### Crystal selection by mean nearest-neighbour distance among crystals that contain zinc

Among 13 crystals that contain zinc, a crystal with a mean nearest-neighbour distance of 2.60 Å (tolerance 0.03 Å) is sought. Each candidate is calculated separately with PBE in VASP.

Candidates and their known mean atomic mass:

| candidate | structure | mean atomic mass (u) |
|---|---|---|
| Zn7HgS8 | Pm | 57.2 |
| MgZn5P4 | P-42m | 47.5 |
| Zn2NiHg | P4/mmm | 97.5 |
| Zn5TeSe3S | Imm2 | 72.3 |
| LaZn | CsCl type | 102.1 |
| ZnAl2Se4 | I-4 | 62.2 |
| CdZnS2 | Pmmm | 60.5 |
| MnZnSb2O7 | C2 | 43.3 |
| ZnTl2SiS4 | C2/m | 78.8 |
| ZnCuH4 | Cmmm | 22.2 |
| Mg3Zn3N4 | P2/m | 32.5 |
| MgZn3Se4 | P-43m | 67.0 |
| ZnCr4CdS8 | F-43m | 45.9 |

For crystals that contain zinc, earlier results indicate that mean atomic mass and mean nearest-neighbour distance mostly rise together: a higher mean atomic mass goes with a larger mean nearest-neighbour distance. This relation is used to select candidates.

Run 1, Zn7HgS8: 2.37 Å. Since the value falls short of the target, the search moves to a higher mean atomic mass. Zn5TeSe3S, at 72.3 u, gives 2.48 Å. A straight line through the last two results puts the target at a mean atomic mass of about 88.8 u. Of the remaining candidates, Zn2NiHg (97.5 u) comes nearest. It gives 2.62 Å. This crystal is the one sought, and the search ends.